The pressure at which Ca3H2I4 (I4/mmm) reaches a target mean nearest-neighbour distance

Using PBEsol in GPAW, we look for the pressure at which the mean nearest-neighbour distance of Ca3H2I4 (I4/mmm) comes to 2.57 Å, with a tolerance of 0.01 Å. For this question, the available settings are 0, 1.5, 3 and 6 GPa, and we cannot compute any values in between.

We start at 0 GPa and obtain 2.62 Å. So far the result is too high. We know that pressure usually brings the atoms closer together. This points to 3 GPa, which yields 2.57 Å. This lies within the tolerance of the target, so the search ends after two runs.